### Tuning LiBiCl4 (single layer) to a chosen band gap by varying the biaxial strain in its plane

We want to find the biaxial strain in its plane that brings the band gap of LiBiCl4 (single layer) to 2.912 eV, give or take 0.007 eV, using PBE in CP2K. Runs can be done at -1.5, -0.75, 0, +0.75 and +1.5 %, but not at any setting in between or beyond.

A first calculation at +1.5 % yields 2.852 eV.

The first run used the setting at one end of the range, and its value came out too low. That leaves only settings on one side, so the next run uses +0.75 %. It gives 2.882 eV.

A linear estimate from the last two runs points to about 0.00 %. We use 0 %, the nearest setting we can run, and obtain 2.911 eV.

That is close enough to the target of 2.912 eV, so the search ends after three runs.